### Finding the pressure at which LaYO3 (P3m1) reaches a set lattice parameter a

At which pressure does the lattice parameter a of LaYO3 (P3m1) come to 3.7264 Å? The tolerance is 0.0030 Å. Runs are done with PET-MAD-S 1.6 in UPET 0.3.1. The choice is limited to 0, 2.5, 5, 7.5 and 10 GPa. Runs at other settings are not possible.

Run 1, at 0 GPa: 3.7802 Å. The result is too high. From physics, pressure usually shortens the lattice parameters. That points to 2.5 GPa as the next setting. 2.5 GPa gives 3.7657 Å. Drawing a straight line through the two latest runs points to about 9.3 GPa. So the next run is at 10 GPa, which gives 3.7274 Å. Done. 10 GPa, with 3.7274 Å. Total: three runs.